Finding the pressure that gives AlB2As3 (P-3m1) a target volume per atom

Calculations with LDA in CP2K are used to find at which pressure the volume per atom of AlB2As3 (P-3m1) comes to 15.404 Å³, within 0.020 Å³. Runs are possible only at 0, 0.5, 1 and 1.5 GPa.

We start at 1 GPa. The result is 15.517 Å³. So far the value is too high. We know that pressure lowers the volume per atom. The search therefore moves to 1.5 GPa and obtains 15.417 Å³. This lies within the tolerance. The search stops here, after two runs.